Goal: find the biaxial strain in the (001) plane that gives CeFeSi (P4/nmm) a strain normal to the plane of 2.57 %, to within 0.20 %. Each run is a PBE calculation in VASP 6.6.1. We can only run the calculations at -3, -1.5, +1.5 and +3 %.

We start at -1.5 %. The result is 1.18 %.

The current value is too low, and a crystal that is stretched in a plane usually gets thinner across it. We therefore try -3 % and get 2.61 %.

This is within the tolerance, so the search ends.